The target was a volume per atom of 18.562 Å³, within 0.010 Å³, for Bi2SeO2 (I4/mmm), to be reached by choosing the strain along [100] under uniaxial stress. The calculations were done with r2SCAN in the unnamed plane-wave code. The settings open to the runs were limited to -1.5, -0.75, 0, +0.75 and +1.5 %.

The search began at 0 %, which gave 18.612 Å³.

At this point the result was too high. It is known that stretching a crystal usually gives it more volume, so the search moved to −1.5 %. This gave 18.506 Å³.

A straight line through the last two runs reached the target at about −0.71 %. The nearest available setting was −0.75 %, which gave 18.560 Å³.

This met the target within the tolerance. In all, three runs were made.